Question: which of 16 crystals of three elements has a longitudinal speed of sound of 4.25 km/s, within 0.10 km/s? The longitudinal speed of sound is calculated with PET-OMat-S in UPET, one candidate at a time. Known mean atomic mass of the candidates:

<table>
<tr><th>candidate</th><th>mean atomic mass (u)</th></tr>
<tr><td>AuIrS2 (R-3m)</td><td>113.3</td></tr>
<tr><td>Cu4AuPd3 (Pmm2)</td><td>96.3</td></tr>
<tr><td>Pt3IrSi4 (Pm)</td><td>111.2</td></tr>
<tr><td>Zn2AuRe (P4/mmm)</td><td>128.5</td></tr>
<tr><td>Ca2AuGe (Amm2)</td><td>87.4</td></tr>
<tr><td>Hf2VC3 (Immm)</td><td>74.0</td></tr>
<tr><td>ZrFe2Sn (Heusler)</td><td>80.4</td></tr>
<tr><td>TaVO4 (Pmmm)</td><td>49.3</td></tr>
<tr><td>BaSr3Pb4 (Cm)</td><td>153.6</td></tr>
<tr><td>Ta2PtO6 (P4_2/mnm)</td><td>72.6</td></tr>
<tr><td>NbAl6W (C2/m)</td><td>54.8</td></tr>
<tr><td>Zn6Se5S (P3m1)</td><td>68.3</td></tr>
<tr><td>Al6AsN5 (P31m)</td><td>25.6</td></tr>
<tr><td>AuRhSn2 (P-3m1)</td><td>134.3</td></tr>
<tr><td>Ta6Si2B (P-62m)</td><td>128.1</td></tr>
<tr><td>Ni3RuSi8 (C2/m)</td><td>41.8</td></tr>
</table>

Trend for crystals of three elements from earlier results: higher mean atomic mass, mostly lower longitudinal speed of sound. The search follows this trend.

The first candidate is Zn6Se5S. Its longitudinal speed of sound comes out as 4.36 km/s. This is too high, so a crystal with a higher mean atomic mass is next: Ta2PtO6, with a mean atomic mass of 72.6 u. It gives 5.28 km/s. Contrary to the rule, Ta2PtO6 lies further from the target than the previous candidate, so the mean atomic mass does not determine the result alone. Since the result exceeds the target, the search turns to Cu4AuPd3, whose mean atomic mass is higher, at 96.3 u. Its result is 4.31 km/s. This is within the tolerance of the target, so this crystal is the one sought.